Using UPET 0.3.1 and PET-OMat-S, the shear modulus is calculated for candidates from a set of 14 crystals of space group R-3m, one at a time, until a value within 5 GPa of 57 GPa is found. Values of mean nearest-neighbour distance for all candidates are available from earlier calculations and are given in the table.

| candidate | mean nearest-neighbour distance (Å) |
|---|---|
| ZrAlC2 | 2.2404 |
| Be2AlGaIr4 | 2.5073 |
| TaNbCN | 2.2053 |
| Sn5TeSe2S2 | 2.9985 |
| Al4CoNi | 2.4432 |
| Zr3V2CN4 | 2.1994 |
| InBiN2 | 2.4290 |
| CrCuS2 | 2.2110 |
| Cs4NbBiCl12 | 2.7753 |
| Li3Ni3RuO8 | 1.9907 |
| ScAuO2 | 2.0807 |
| Al2TeS | 2.7242 |
| Y4MgScRh2 | 3.0779 |
| AlFe2Sn | 2.5173 |

Earlier results for crystals of space group R-3m show that those with a larger mean nearest-neighbour distance mostly have a lower shear modulus. This guides the choice of candidates. The first candidate is ZrAlC2. Its shear modulus is 66 GPa. Since the value exceeds the target, the search moves to a larger mean nearest-neighbour distance. InBiN2, at 2.4290 Å, gives 58 GPa. The value lies within the tolerance around the target of 57 GPa, so this crystal is the one sought.